For TiOs (CsCl type), we search for the share of Ti replaced by Zr that brings the mean nearest-neighbour distance to 2.81 Å within 0.01 Å. Each run is a PBEsol calculation in VASP. Only the settings 0, 33.3, 66.7 and 100 % can be computed, and the search is restricted to these values.

We start at 33.3 % and obtain 2.66 Å. Too low so far. We need a second point to see the trend, and a run at 0 % gives 2.65 Å. The last step went the wrong way, so we try 100 %, on the other side. It gives 2.81 Å. This is within the tolerance, so the search ends here.